## Finding the pressure that gives AlIn3As3P (Pm) the wanted mean nearest-neighbour distance

At which pressure does the mean nearest-neighbour distance of AlIn3As3P (Pm) come to 2.48 Å, within 0.01 Å? We answer this with PBE calculations in GPAW. We can only run the calculation at 0, 1.5, 3, 4.5 and 6 GPa.

At 0 GPa, the first run gives 2.54 Å. The value so far is too high. Since pressure usually brings the atoms closer together, the next setting to try is 1.5 GPa, which gave 2.51 Å. The linear estimate from the last two runs is about 3.0 GPa. The nearest setting we can use is 3 GPa, and it gives 2.50 Å.

Following a straight line through the last two runs, the target falls at about 6.0 GPa. So the next run is at 6 GPa, the nearest available setting, giving 2.46 Å. Drawing a straight line through the last two results puts the target at about 4.5 GPa. We run at 4.5 GPa, the closest setting available, and get 2.48 Å. That is within the tolerance, so the search stops here.

Here is a summary of all the runs above, listed in the order we ran them.

| pressure (GPa) | mean nearest-neighbour distance (Å) |
|---|---|
| 0 | 2.54 |
| 1.5 | 2.51 |
| 3 | 2.50 |
| 6 | 2.46 |
| 4.5 | 2.48 |